Adjustment of share of As replaced by Sb toward a set shear modulus for In2AsP (P3m1)

The shear modulus of In2AsP (P3m1) was to be brought to 13.93 GPa, within 0.60 GPa, by choosing the share of As replaced by Sb. Each run used SevenNet-0 in SevenNet 0.13.0. Runs were possible only at 0, 33.3, 66.7 and 100 %.

The first run, at 33.3 %, gave 18.27 GPa. The value was above the target. With a single run the direction was unknown, so a second run followed at 66.7 %, giving 14.06 GPa. The tolerance was met at this point, and the search for 13.93 GPa was complete.